The minimum optical phonon frequency of crystals of space group R3m: finding a match to a target

Among 13 crystals of space group R3m, one with a minimum optical phonon frequency of 24.88 cm⁻¹, within 5.00 cm⁻¹, is sought. Candidates are calculated one at a time with PBEsol in the unnamed code. Earlier calculations supply the following values of volume per atom:

```json
[
  {"candidate": "Al4SbAsP2", "volume per atom (Å³)": 23.04},
  {"candidate": "Ga3In2As2P3", "volume per atom (Å³)": 23.21},
  {"candidate": "Al3In2As2P3", "volume per atom (Å³)": 23.31},
  {"candidate": "SnC", "volume per atom (Å³)": 15.93},
  {"candidate": "In4SbP3", "volume per atom (Å³)": 27.55},
  {"candidate": "HfMoC", "volume per atom (Å³)": 13.89},
  {"candidate": "GaAgSn", "volume per atom (Å³)": 20.58},
  {"candidate": "GaIn3P4", "volume per atom (Å³)": 24.06},
  {"candidate": "KNbO3", "volume per atom (Å³)": 12.84},
  {"candidate": "ZnCd4Te3Se2", "volume per atom (Å³)": 30.41},
  {"candidate": "Zn2Cd2SeS3", "volume per atom (Å³)": 22.69},
  {"candidate": "Ba2ClF3", "volume per atom (Å³)": 23.48},
  {"candidate": "NaCoTeO", "volume per atom (Å³)": 15.63}
]
```

Among crystals of space group R3m, a larger volume per atom mostly goes with lower values of minimum optical phonon frequency, according to earlier results. The search uses this. The first result, for NaCoTeO, is 97.14 cm⁻¹. This is more than the target, which points toward a larger volume per atom. Al3In2As2P3, with 23.31 Å³, gives 37.65 cm⁻¹. A linear estimate from the last two results points to a volume per atom of about 24.96 Å³. The nearest remaining candidate is GaIn3P4, at 24.06 Å³, which gives 44.48 cm⁻¹. The result for GaIn3P4 moved away from the target, against the rule of thumb, so the volume per atom is not all that counts. The search goes on. With the result too high, In4SbP3 is calculated next, as its volume per atom of 27.55 Å³ is larger. The value obtained is 29.91 cm⁻¹. A straight line through the last two results puts the target at a volume per atom of about 28.75 Å³. Of the crystals left, ZnCd4Te3Se2 comes nearest (30.41 Å³), and it gives 21.86 cm⁻¹. This is the crystal that was looked for, and the search ends.